Task: find the biaxial strain in the (111) plane at which the mean nearest-neighbour distance of Nb3Pt (Pm-3n) reaches 2.6560 Å, within 0.0020 Å. Each trial is a PBEsol calculation in GPAW. Keep in mind that calculations are possible at -3, -1.5, 0, +1.5 and +3 % only.

At 0 %, the first run gives 2.6385 Å. So far the result is too low, and it is known that stretching a crystal usually moves its atoms apart. The search therefore continues with +3 % and obtains 2.6554 Å. With this, the result is within the tolerance and we stop after two runs.